**Tuning the volume per atom of ZrPtGe (half-Heusler) by pressure**

Which pressure gives ZrPtGe (half-Heusler) a volume per atom of 18.314 Å³, within 0.030 Å³? This is determined with LDA in GPAW 26.7.0. Runs are possible only at the following settings: 0, 2, 4 and 6 GPa.

First run at 0 GPa: 18.739 Å³. The value so far is too high. Since pressure lowers the volume per atom, the next run uses 2 GPa, which gives 18.524 Å³.

A straight line through the last two runs reaches the target at about 4.0 GPa. The nearest available setting, 4 GPa, gives 18.320 Å³. That is close enough to the target, so the search stops here.